At which share of Zn replaced by Cd does the bulk modulus of ZnS (zinc blende) reach 60.8 GPa, within 0.9 GPa? Calculations with PBEsol in Quantum ESPRESSO are used to find out. Only the settings 0, 25, 50, 75 and 100 % can be computed.

Run one is made at 50 % and gives 70.0 GPa.

This is too high, and one run does not show which direction to take. A second run at 0 % gives 79.7 GPa.

A linear estimate from the last two results puts the target near 97 %. The closest setting available, 100 %, gives 61.4 GPa.

This meets the tolerance. The search is complete.

For reference, the runs are tabulated below in the sequence in which they were carried out.

| share replaced (%) | bulk modulus (GPa) |
|---|---|
| 50 | 70.0 |
| 0 | 79.7 |
| 100 | 61.4 |